**Finding the biaxial strain in the (100) plane that gives W2Mo2TeSe7 (Pm) a chosen mean nearest-neighbour distance**

For W2Mo2TeSe7 (Pm), the mean nearest-neighbour distance depends on the biaxial strain in the (100) plane. We look for the setting that gives 2.5475 Å, within 0.0009 Å, using rev-vdW-DF2 in VASP. Not every setting can be computed. The runs are limited to -1.5, -0.75, 0, +0.75 and +1.5 %.

The first run, at 0 %, gives 2.5559 Å. Here the result is too high. Since stretching a crystal usually moves its atoms apart, we can tell where to look rather than guess. The next run uses −1.5 %, and it yields 2.5472 Å. This is within the tolerance of the target, so the search ends after two runs. An interpolation between the runs puts the exact value of 2.5475 Å at about −1.448 %.